Log: screening crystals that contain molybdenum by maximum zone-centre phonon frequency without LO shift

Using PET-MAD-S 1.6 in UPET 0.3.1, I compute the maximum zone-centre phonon frequency without LO shift of one candidate after another among 11 crystals that contain molybdenum until one is at 423.64 cm⁻¹ to within 10.00 cm⁻¹. I collected the mean nearest-neighbour distance of the candidates from earlier calculations:

| candidate | structure | mean nearest-neighbour distance (Å) |
|---|---|---|
| TiMo | Cmmm | 2.68 |
| W2MoSi6 | C222 | 2.56 |
| TiMoSe4 | Imma | 2.55 |
| TiVMoSi6 | P2 | 2.50 |
| WMoSiC | Pmm2 | 2.29 |
| VMoC2 | R3m | 1.97 |
| Mg2MoN2F | P-6m2 | 1.98 |
| Ga2MoB2 | Imm2 | 2.03 |
| Hf2MoN3 | P-3m1 | 2.21 |
| VMoSi3Ge | Amm2 | 2.58 |
| Ti2Al10W3Mo | P4mm | 2.69 |

I go by a trend among crystals that contain molybdenum: a larger mean nearest-neighbour distance usually comes with a lower maximum zone-centre phonon frequency without LO shift.

Candidate 1 is TiMoSe4. Result: 306.89 cm⁻¹.

To bring the value up I chose WMoSiC, whose mean nearest-neighbour distance of 2.29 Å is smaller. Its result is 544.29 cm⁻¹.

The linear estimate from the last two results is a mean nearest-neighbour distance of about 2.42 Å. The closest remaining candidate is TiVMoSi6, at 2.50 Å, which gives 423.29 cm⁻¹.

Good enough: this crystal meets the target, and it took three runs.